The goal is to find the pressure at which the density of YTaO4 (P2/c) comes to 7.822 g/cm³, give or take 0.030 g/cm³. The tool for this is PBE, run in VASP. The calculations could be run only at 0, 5, 10 and 15 GPa.

At 0 GPa, the first calculation yields 7.335 g/cm³.

So far the value is too low. Physics tells us that pressure raises the density. That points the search toward 10 GPa. The run there gives 7.823 g/cm³. That is within the tolerance, so the search ends here.